A search over pressure for a chosen mean nearest-neighbour distance of AlNi (CsCl type)

Calculations with PBEsol in VASP 6.6.1 were used to determine at which pressure the mean nearest-neighbour distance of AlNi (CsCl type) came to 2.4800 Å, within 0.0020 Å. Runs could be performed only at 0, 2.5, 5 and 7.5 GPa.

A first run was made at 5 GPa and gave 2.4567 Å. The result up to this point had been too low. As pressure usually brings the atoms closer together, 0 GPa lay on the side that should correct this, and it gave 2.4792 Å. The search was therefore finished, having reached 2.4800 Å within the tolerance.